Calculations with PBEsol, run in VASP 6.6.1, were used to find the biaxial strain in the (0001) plane that brings the strain normal to the plane of LaZnNi2 (P6_3/mmc) to 1.3 %, allowing a deviation of 0.2 %. Calculations for this entry are available only at -2.4, -1.2, +1.2 and +2.4 %.

Starting at +2.4 %, the calculation gives -2.4 %. Given that a crystal that is stretched in a plane usually gets thinner across it, a result that is too low calls for a move toward +1.2 %. The run there gives -1.2 %. A straight line through the last two runs reaches the target at about -1.3 %. The nearest available setting is -1.2 %, which gives 1.2 %. This result lies within the tolerance, and the search ends.

The following table gathers all of these runs in the order in which they were carried out.

| strain (%) | normal strain (%) |
|---|---|
| 2.4 | -2.4 |
| 1.2 | -1.2 |
| -1.2 | 1.2 |